This section looks for a crystal among 10 crystals of the ReO3 type whose volume per atom is 13.5 Å³, within 0.8 Å³. Candidates are calculated one after another with PBE in the unnamed plane-wave code. The following table lists the known mean atomic mass of each candidate.

\begin{tabular}{lr}
\hline
candidate & mean atomic mass (u) \\
\hline
Ni3O & 48.0 \\
In3Cu & 102.0 \\
Ga3C & 55.3 \\
Nb3W & 115.6 \\
SiC3 & 16.0 \\
CsGe3 & 87.7 \\
SnH3 & 30.4 \\
TiSe3 & 71.2 \\
CoCl3 & 41.3 \\
TiPt3 & 158.3 \\
\hline
\end{tabular}

For crystals of the ReO3 type, earlier results suggest that the volume per atom is mostly larger where the mean atomic mass is higher. Candidates are chosen with this in mind.

Starting with SnH3, the calculation gives 15.6 Å³. That is too high, so a crystal with a lower mean atomic mass comes next: SiC3, with 16.0 u. It gives 13.0 Å³. Here the search is complete. This is the crystal that matches 13.5 Å³.